The maximum zone-centre phonon frequency without LO shift of GeSb2Te4 (R3m) is to be brought to 189 cm⁻¹, within 1 cm⁻¹, by adjusting the biaxial strain in the (0001) plane. All runs use r2SCAN+rVV10 in the unnamed code. Results can be obtained at -2, -1, 0, +1 and +2 %. Intermediate or additional settings are not available.

Starting at 0 %, the value obtained is 186 cm⁻¹.

The first value lies below the target. To determine which way to proceed, a second calculation is made at −2 %, giving 195 cm⁻¹.

A linear estimate from the last two results places the target near −0.7 %. At −1 %, the closest setting available, the value is 191 cm⁻¹.

Although the target of 189 cm⁻¹ lies between the results for the neighbouring settings −1 % and 0 %, neither is within the tolerance. The closest result belongs to −1 %, namely 191 cm⁻¹. By linear interpolation, the target would be reached at approximately −0.6 %.